Which strain along [010] under uniaxial stress brings the band gap of SiGe2SnO8 (Cmmm) to 1.79 eV, within 0.01 eV? Calculations with PBEsol, carried out in VASP, settle this. Runs are possible at -1.6, -0.8, 0, +0.8 and +1.6 % and at no other setting.

A first calculation at 0 % gives 1.76 eV. This is too low. One run does not show which way to go, so a second run follows at -1.6 %. It gives 1.83 eV.

By a linear estimate, the target lies at about -0.69 %. The closest setting we can use is -0.8 %, which gives 1.79 eV. The tolerance is satisfied. The search therefore ends.